The question to be answered is which of 10 crystals that contain tantalum has a density of 19.560 g/cm³, within 0.300 g/cm³. The density is calculated for one candidate at a time with LAK in VASP.

Below, each candidate is listed together with its known mean atomic mass.

\begin{tabular}{lrr}
\hline
candidate & structure & mean atomic mass (u) \\
\hline
TaNb2P3 & I4/mmm & 77 \\
Ti2TaPd3Ge3 & Amm2 & 90 \\
TaC & zinc blende & 96 \\
LiTaCu2S4 & P-42m & 55 \\
Ta3C2N & R32 & 97 \\
TiTaVN3 & Imm2 & 54 \\
TaAl5 & P6\_322 & 53 \\
TaNbIr6 & P-6m2 & 178 \\
Hf2Ta2NbC5 & Imm2 & 87 \\
Ta2VSi6 & Fmmm & 65 \\
\hline
\end{tabular}

Earlier results for crystals that contain tantalum show that those with a higher mean atomic mass mostly have a higher density. This is used to guide the choice of the next candidate.

Hf2Ta2NbC5 is calculated first. The result is 12.181 g/cm³.

A value below the target calls for a crystal with a higher mean atomic mass. The choice falls on TaNbIr6 (178 u), which yields 19.404 g/cm³.

The value of 19.404 g/cm³ for TaNbIr6 is close enough to the target, so no further candidates are calculated.